## Exercise: tuning the transverse strain of FePI (Pmn2_1) through the strain along [010] under uniaxial stress

Problem: at which strain along [010] under uniaxial stress does the transverse strain of FePI (Pmn2_1) reach 0.403 %, within 0.040 %? We answer this with calculations using r2SCAN in VASP 6.6.1. Only the settings -2, -1, +1 and +2 % are available for the calculations.

We begin at +2 %. The result is -0.392 %. Physics helps here: a crystal that is stretched in one direction usually shrinks across it. The current value is too low. So we move to -1 %. Its result is 0.205 %. A straight line through the last two runs reaches the target at about -2.0 %. The nearest available setting is -2 %. It gives 0.411 %. This lies within the tolerance, so we are done.